In this part I wanted to find out at which biaxial strain in the (0001) plane the band gap of AlGa2In3P6 (P3m1) reaches 0.647 eV, within 0.010 eV. To answer this I ran calculations with PBEsol in Quantum ESPRESSO 7.5. Only -2.4, -1.2, 0, +1.2 and +2.4 % could be used as settings in my runs.

The first calculation was at 0 %, and the result was 0.723 eV. The first result was too high. To see which direction would bring it down, I also calculated at −1.2 % and got 0.782 eV.

A straight line through the last two runs reaches the target at about +1.5 %. The nearest setting I could use was +1.2 %, and it gave 0.646 eV. Since this lies within the tolerance, I took it as the final result and stopped.